Task: determine the biaxial strain in the (100) plane for which the minimum optical phonon frequency of NbAlO4 (Pnc2) equals 131.3 cm⁻¹ to within 0.7 cm⁻¹, using MACE-MPA-0 calculations in MACE. Restrict the search to -2.25, -1.5, -0.75 and 0 %, since these are the only settings at which runs can be carried out.

We start at 0 % and obtain 124.7 cm⁻¹.

Since the first run was already at an end of the range and came out too low, all remaining settings lie on one side. −0.75 % is next and gives 130.9 cm⁻¹. That is close enough to the target, so we stop here.